The aim is to find, among 11 crystals of space group P4/mmm that contain nitrogen, one with a Young's modulus of 271.59 GPa (tolerance 6.00 GPa). Each candidate is calculated in turn with PET-MAD-S 1.6 in UPET.

The mean nearest-neighbour distance of each candidate is known from earlier calculations and listed below.

\begin{tabular}{lr}
\hline
candidate & mean nearest-neighbour distance (Å) \\
\hline
HfNbCN & 2.2468 \\
ZrNbN2 & 2.2564 \\
ZrTaCN & 2.2599 \\
CaAg2IN & 2.4908 \\
YInN2 & 2.3945 \\
YAlN2 & 2.2883 \\
ScBN2 & 2.1042 \\
YGaN2 & 2.3173 \\
TaNbCN & 2.2222 \\
In2CN & 2.3501 \\
HfWCN & 2.2053 \\
\hline
\end{tabular}

The choice is guided by earlier results for crystals of space group P4/mmm that contain nitrogen: where the mean nearest-neighbour distance is larger, the Young's modulus is mostly lower.

The search begins with In2CN, at 211.14 GPa.

Too low. Next is YAlN2, with the smaller mean nearest-neighbour distance of 2.2883 Å, giving 330.44 GPa.

A straight line through the last two results puts the target at a mean nearest-neighbour distance of about 2.3188 Å. Closest among those left is YGaN2 (2.3173 Å), which gives 292.93 GPa.

No untried candidate has a mean nearest-neighbour distance between 2.3173 Å and 2.3501 Å, the range indicated by the results and the search rule. The search therefore ends after three runs without a match, with YGaN2 closest at 292.93 GPa.